Finding the share of Mg replaced by Zn that gives Mg2SeS (I-42d) the wanted static permittivity

At which share of Mg replaced by Zn does Mg2SeS (I-42d) have a static permittivity of 9.28? We accept a deviation of 0.10. The calculations use PBEsol in the unnamed plane-wave code. Only the settings 0, 25, 50, 75 and 100 % can be used for the runs.

We start at 75 %. The result is 8.98. This falls short of the target. One point is not enough to choose a direction. At 100 % we get 9.69. We stop here. The target of 9.28 lies between the values from 75 % and 100 %, and no setting lies between them. Both values are outside the tolerance. 75 % comes closest with 8.98. Interpolation gives an estimate of about 86 %.